## The lattice parameter c of Zn2TeSe (P2) as a function of share of Te replaced by S

We searched for the share of Te replaced by S that brings the lattice parameter c of Zn2TeSe (P2) to 9.394 Å within 0.030 Å, calculating each setting with r2SCAN in the unnamed code. Calculations are available only at 0, 33.3, 66.7 and 100 %, so the answer is limited to these settings.

A first calculation at 100 % yields 8.888 Å. With the first run at an extreme setting giving too low a value, there was only one way to go, and 33.3 % was run next, giving 9.222 Å. The change was in the right direction but too small, and the next run, at 0 %, goes further. It gives 9.404 Å. This lies within the tolerance around the target of 9.394 Å, so the search ends after three runs. To reach exactly 9.394 Å, the interpolated setting would be about 1.8 %.